The question is which of 12 crystals of space group R3m that contain antimony has a density of states near the Fermi level of 0.21 states/eV per atom, within 0.03 states/eV per atom. The density of states near the Fermi level is calculated with PBEsol in Quantum ESPRESSO 7.5, one candidate at a time. Here are the volumes per atom of the candidates, taken from calculations done before:

| candidate | volume per atom (Å³) |
|---|---|
| Mn2NiCuSb2 | 17.164 |
| InBSbAs | 20.755 |
| MgSnSb2 | 34.135 |
| Ti2MnCoSb2 | 17.135 |
| GaInSbP | 26.899 |
| Ti2FeCoSb2 | 16.643 |
| GaInSbAs | 28.302 |
| Mn2NiAgSb2 | 18.776 |
| Mn2NiAuSb2 | 18.826 |
| ZnSiSb2 | 27.117 |
| Mn2NiPdSb2 | 17.762 |
| VGe2Sb | 19.147 |

Looking at earlier results for crystals of space group R3m that contain antimony, the ones with a larger volume per atom mostly show a lower density of states near the Fermi level, so the volume per atom serves as a guide in the choice.

First up is Mn2NiPdSb2, with a density of states near the Fermi level of 0.27 states/eV per atom.

That is too high, so the next candidate should have a larger volume per atom: Mn2NiAuSb2, with 18.826 Å³. It gives 0.27 states/eV per atom.

To bring the value down, the next candidate needs a larger volume per atom. That is InBSbAs, with 20.755 Å³, which gives 0.35 states/eV per atom.

With InBSbAs the value went the wrong way, which shows that the volume per atom is not the only factor. We are above the target, so I chose ZnSiSb2, which has a larger volume per atom (27.117 Å³). The calculation gives 0.22 states/eV per atom.

So this crystal is the one, found after four runs.